Problem: at which pressure does the lattice parameter a of CaY2CrO6 (R-3) reach 5.5710 Å, to within 0.0060 Å? We answer this with PBEsol calculations in SIESTA 5.4.2. Keep in mind that calculations are available only at 0, 4, 8 and 12 GPa, so the answer has to be one of these settings.

A first run at 0 GPa gives 5.6861 Å. So far the result is too high. Recall that pressure usually shortens the lattice parameters. Following that, we try 8 GPa next and obtain 5.6052 Å. A straight line through the last two runs reaches the target at about 11.4 GPa. The nearest available setting is 12 GPa, which gives 5.5728 Å. That is close enough to the target of 5.5710 Å, and the search ends after three runs.